For ZrTiMn2O6 (R3), where does the band gap hit 2.391 eV, to within 0.006 eV, as we vary the biaxial strain in the (0001) plane? We find out with HSE06 in VASP 6.6.1. The crystal structures were relaxed beforehand with PBEsol, and these calculations start from those structures. Now, runs can be done at 0, +1.2, +2.4 and +3.6 %, but not at any other setting.

We start at 0 %, which gives 2.314 eV. An extreme setting was tried first, and its value is too low. The search therefore moves to the remaining side, starting with +1.2 %, which yields 2.348 eV. A straight line through the last two runs reaches the target at about +2.7 %. The nearest setting we can use is +2.4 %, and it gives 2.379 eV. We're heading in the right direction, just not far enough yet. Going on to +3.6 % gives 2.411 eV. The target of 2.391 eV lies between the results for the neighbouring settings +2.4 % and +3.6 %, and since there is nothing available between them and neither result is within the tolerance, no setting meets the target. The closest is +2.4 %, with 2.379 eV. A straight line between the two would hit the target at about +2.9 %.

To keep track of everything, the table below collects every run described above, in the order it was made.

| strain (%) | band gap (eV) |
|---|---|
| 0 | 2.314 |
| 1.2 | 2.348 |
| 2.4 | 2.379 |
| 3.6 | 2.411 |